**Maximum zone-centre phonon frequency without LO shift as a selection criterion within crystals of three elements**

Among 12 crystals of three elements, which has a maximum zone-centre phonon frequency without LO shift of 784.2 cm⁻¹, within 20.0 cm⁻¹? To find out, we calculated the maximum zone-centre phonon frequency without LO shift of one candidate at a time with PET-MAD-S 1.6 in UPET. The table below gives the mean nearest-neighbour distance for each candidate, as obtained in earlier calculations.

| candidate | structure | mean nearest-neighbour distance (Å) |
|---|---|---|
| Li2CuAs | Heusler | 2.5855 |
| Sr3SnO | Pm-3m | 2.7905 |
| Mg2ZnTl | F-43m | 3.0308 |
| PtRhMo2 | P4mm | 2.6934 |
| KAgI2 | P-3m1 | 3.1963 |
| Ge5PbC6 | P3m1 | 1.9948 |
| Ga3SbN2 | Cmc2_1 | 2.0969 |
| Hg2AsBr | R3m | 2.6493 |
| HfWN | Cm | 2.1194 |
| B6AsP5 | Cm | 1.9671 |
| Pd3PtGe4 | Pm | 2.4933 |
| Hf3C2N | I4/mmm | 2.2891 |

The choice is guided by earlier results for crystals of three elements: those with a larger mean nearest-neighbour distance mostly have a lower maximum zone-centre phonon frequency without LO shift. For the first candidate, Hg2AsBr, the calculation yields a maximum zone-centre phonon frequency without LO shift of 201.5 cm⁻¹. Since the result is too low, we moved to a smaller mean nearest-neighbour distance and calculated Ge5PbC6 (1.9948 Å), obtaining 758.2 cm⁻¹. This is below the target, so we turned to B6AsP5, whose mean nearest-neighbour distance of 1.9671 Å is smaller. Its result is 795.2 cm⁻¹. That matches the target of 784.2 cm⁻¹, so this is the crystal sought, found after three runs.